**Which biaxial strain in the (100) plane gives In12CuAg2Au (Pmm2) the strain normal to the plane we want?**

I want the strain normal to the plane of In12CuAg2Au (Pmm2) to come to 1.595 %, within 0.200 %, and I search for the biaxial strain in the (100) plane that achieves this with PBEsol calculations in VASP 6.6.1. Runs are available at -1.6, -0.8, +0.8 and +1.6 % and at no other setting.

My first run, at +0.8 %, gives -0.894 %. The value so far is too low. Since a crystal that is stretched in a plane usually gets thinner across it, I know which side to search on, and I try -0.8 % next. It gives 0.807 %.

Drawing a straight line through the last two results, I expect the target near -1.54 %. I run the closest available setting, -1.6 %, and get 1.602 %. The result lies within the tolerance, so I am done after three runs.

Here are all of these runs in one table, in the order I carried them out.

```json
[
  {"strain (%)": 0.8, "normal strain (%)": -0.894},
  {"strain (%)": -0.8, "normal strain (%)": 0.807},
  {"strain (%)": -1.6, "normal strain (%)": 1.602}
]
```